Using UPET with PET-OMat-S, we determine the pressure at which the lattice parameter c of CoNiRuSi6 (Imm2) comes to 11.40 Å, allowing a tolerance of 0.02 Å. Runs are limited to 0, 4, 8 and 16 GPa, and no intermediate settings are available.

The initial calculation at 0 GPa yields 11.62 Å.

Physically, pressure usually shortens the lattice parameters. As the value so far is too high, the next run was made with 4 GPa, which yields 11.51 Å.

A linear estimate from the last two results places the target near 8.0 GPa. We therefore run at 8 GPa, the closest available setting, and obtain 11.39 Å.

The target value is thus reached within the tolerance, and the search ends at this point.